## Search among crystals that contain carbon for a given maximum zone-centre phonon frequency without LO shift

This search looks for a maximum zone-centre phonon frequency without LO shift of 488.29 cm⁻¹, within 20.00 cm⁻¹, among 12 crystals that contain carbon. Each candidate is calculated in turn, using SevenNet-l3i5 in SevenNet.

For each candidate, the mean nearest-neighbour distance is known from earlier calculations. The table shows these values.

| candidate | structure | mean nearest-neighbour distance (Å) |
|---|---|---|
| RuMoCN | P3m1 | 2.113 |
| MgScHC | P4/mmm | 2.133 |
| ScC | rock salt | 2.341 |
| K2Ge2CS | P3m1 | 2.536 |
| SnC | rock salt | 2.394 |
| TaNbC2 | Pmmn | 2.235 |
| Hf3V3Al6C10 | P-3m1 | 2.075 |
| CaAl2C2 | P-3m1 | 2.188 |
| AlCo3C | Pm-3m | 2.016 |
| TaC | rock salt | 2.241 |
| Si5C7 | P3m1 | 1.759 |
| Nb2WCN2 | Pm | 2.091 |

Earlier results for crystals that contain carbon show that those with a larger mean nearest-neighbour distance mostly have a lower maximum zone-centre phonon frequency without LO shift. This guides the choice.

Candidate 1 is CaAl2C2, with a result of 550.92 cm⁻¹.

The result is above the target. Next is TaC, whose mean nearest-neighbour distance is larger, at 2.241 Å. It gives 495.04 cm⁻¹.

This is the crystal the search looked for.